**Tuning the mean nearest-neighbour distance of CoNiRuSi6 (P3m1) by shear strain between [1-100] and [11-20]**

Question: at which shear strain between [1-100] and [11-20] does the mean nearest-neighbour distance of CoNiRuSi6 (P3m1) reach 2.334 Å, within 0.001 Å? Calculations with PBE in the unnamed code answer it. The calculations can be done at 0, +1.8, +3.6 and +5.4 % and at no other setting.

The search begins at +3.6 %, with a result of 2.329 Å.
Too low. A single run cannot tell which way to go. The next run is at +1.8 %: 2.334 Å.
At +1.8 %, 2.334 Å. The target of 2.334 Å is reached.